For TiMoN2 (Cc), the biaxial strain in the (100) plane that brings the in-plane stress to 8.52 GPa within 0.80 GPa was sought through calculations with PET-OMat-S in UPET. Runs are restricted to the settings -1.5, -0.75, +0.75 and +1.5 %.

The calculation at +0.75 %, the first of the series, gave 4.36 GPa. Because more stretching needs more tensile stress, a value that is too low indicates on which side the next setting should lie. Accordingly, +1.5 % was tried, with a result of 8.42 GPa. The target of 8.52 GPa was thus met within the tolerance, and no further runs were made.